Calculations with PBE in Quantum ESPRESSO are used to answer one question: at which pressure does LiTa2AgO6 (Cmmm) reach a minimum direct gap of 1.55 eV, within 0.01 eV? Runs can only be made at 0, 2, 4 and 6 GPa.

The search begins at 2 GPa, and this run gives 1.66 eV. That is too high. One run does not show which way to go, so a second run follows at 4 GPa. It gives 1.60 eV.

A straight line through the last two runs reaches the target at about 5.7 GPa. The nearest available setting is 6 GPa, which gives 1.56 eV. The result lies within the tolerance, so no further runs are needed.